Which of 9 crystals that contain selenium has a band gap of 1.360 eV, within 0.060 eV? We calculate the band gap for one candidate at a time with revPBE+D3(BJ) in Quantum ESPRESSO. The crystal structures had been relaxed beforehand with PBEsol. The mean atomic mass is already known for each candidate and is listed below.

| candidate | structure | mean atomic mass (u) |
|---|---|---|
| Mg2Cd4Te3Se3 | P3m1 | 93 |
| ZnPbSeS | R3m | 96 |
| MgPbSeS | R3m | 86 |
| Hg2SeS | Cm | 128 |
| Li3InSe2 | Cmme | 49 |
| Na2Li2SeO | R-3m | 26 |
| Hg4Se3S | P-43m | 134 |
| Zn3Cd2SeS4 | R3m | 63 |
| NaHSe | Pbcm | 34 |

Looking at earlier results for crystals that contain selenium, a higher mean atomic mass usually comes with a smaller band gap. The search makes use of this.

The search opens with MgPbSeS, and its band gap is 0.838 eV. Too low, so a lower mean atomic mass is called for. The next choice is Zn3Cd2SeS4, at 63 u, and it yields 0.970 eV. The last result is too low, which points to a crystal with a lower mean atomic mass. For Li3InSe2, with 49 u, we get 0.000 eV. This moves away from the target despite the rule of thumb, a reminder that the mean atomic mass is only a rough guide. We continue with Li3InSe2 set aside. With the result below the target, we try Na2Li2SeO, whose mean atomic mass of 26 u is lower. Its result is 1.400 eV. So this crystal is the one sought, found in four runs.